Using VASP with r2SCAN, we search for the share of Te replaced by S giving SnTe (rock salt) a density of 5.33 g/cm³, within 0.07 g/cm³. The available settings are 0, 25, 50, 75 and 100 %, and runs are limited to these.

A first run at 0 % returns 6.33 g/cm³. Since the opening run used a limiting setting and its value was too high, only one side is left to try. Running 50 % next gives 5.76 g/cm³.

The direction was right, so we push on to 75 %, which gives 5.45 g/cm³. The step went the right way but not far enough, so we go on to 100 %. It gives 5.12 g/cm³. Among the available settings, none meets 5.33 g/cm³ within the tolerance. The two neighbours 75 % and 100 % enclose it, with 75 % closest at 5.45 g/cm³. Linear interpolation between their results gives about 84 %.